# Finding the share of As replaced by P that gives LiAsSe2 (C2/m) the wanted density

At which share of As replaced by P does the density of LiAsSe2 (C2/m) reach 4.332 g/cm³, within 0.040 g/cm³? To answer this, we ran PBEsol calculations in VASP 6.6.1. The available runs cover 0, 25, 50, 75 and 100 %, and nothing in between or beyond.

Starting at 50 %, we get 4.513 g/cm³. This is too high. A single run can't tell us which way to move, so the next run is at 0 %, giving 4.866 g/cm³. A linear estimate from the last two runs points to about 76 %. We use 75 %, the closest setting available, and get 4.321 g/cm³. That is within the tolerance, so the search stops here.

All runs mentioned so far are collected below, in the order they were carried out.

```
share replaced (%)  density (g/cm³)
50                            4.513
0                             4.866
75                            4.321
```